The aim is to find the share of Se replaced by S at which Ga2TeSe2 (I4_1md) has a lattice parameter c of 10.5187 Å, within 0.0300 Å. Method: PBEsol in VASP. The search is limited to 0, 25, 50, 75 and 100 %, as runs at other settings are not possible.

At 50 % the result is 10.3918 Å. That is too low, and one run does not show which way to go. A second run at 75 % gives 10.2389 Å.

A linear estimate from the last two runs puts the target near 29 %. The closest setting, 25 %, gives 10.5355 Å. This meets the target of 10.5187 Å within the tolerance, and the search ends after three runs.